**The search for a given band gap among crystals that contain cadmium**

The question considered here is which of 13 crystals that contain cadmium reaches a band gap of 0.39 eV to within 0.06 eV. Calculations in GPAW 26.7.0 with LDA address it, candidate by candidate. Prior to these calculations, the crystal structures were relaxed with r2SCAN.

The table below gives the mean atomic mass of the candidates, known before the search begins.

| candidate | structure | mean atomic mass (u) |
|---|---|---|
| Zn2CdHg2S5 | Imm2 | 80.47 |
| MgZnCd3Te5 | Cm | 106.49 |
| Mg2Zn2CdO5 | Imm2 | 37.18 |
| CdSe | zinc blende | 95.69 |
| AlTlCdTe4 | I-4 | 122.02 |
| Cd6Te5Se | Cmmm | 115.95 |
| ZnCdSeS | Pmm2 | 72.21 |
| MgCdTe2 | P-3m1 | 97.98 |
| Zn5Cd3S8 | P3m1 | 57.54 |
| Zn2Cd2TeSeS2 | Amm2 | 78.28 |
| Cd2Bi2S4IBr | Cm | 97.78 |
| BeCd3S4 | I-42m | 59.31 |
| CdZnS2 | R3m | 60.48 |

Earlier results for crystals that contain cadmium show that those with a higher mean atomic mass mostly have a smaller band gap. This tendency guides the choice of candidates here.

1. As the first candidate, Zn5Cd3S8 is calculated, yielding a band gap of 1.01 eV.
2. Since the result exceeds the target, the next candidate is chosen with a higher mean atomic mass. This is CdSe, with a mean atomic mass of 95.69 u, and its calculation yields 0.27 eV.
3. This value is too low, so a crystal with a lower mean atomic mass is considered next: Zn2CdHg2S5, whose mean atomic mass is 80.47 u. It gives 0.42 eV.

The calculation for Zn2CdHg2S5 gives 0.42 eV, which satisfies the target of 0.39 eV. The search thus ends after three runs.